At what thickness of a film with (100) faces does the mean nearest-neighbour distance of Mg4NiO5 (C2/m) reach 1.99 Å, within 0.01 Å? Calculations with rigid-ion Morse in LAMMPS answer this. The choice of setting is limited to 4.3, 8.6, 12.8 and 17.1 Å.

The first setting tried is 4.3 Å. It yields 1.91 Å. The value from the first run is too low. That run used an extreme setting, so every remaining setting lies on one side. We try 8.6 Å next and get 1.99 Å. The target is 1.99 Å, and this result lies within the tolerance. We stop here.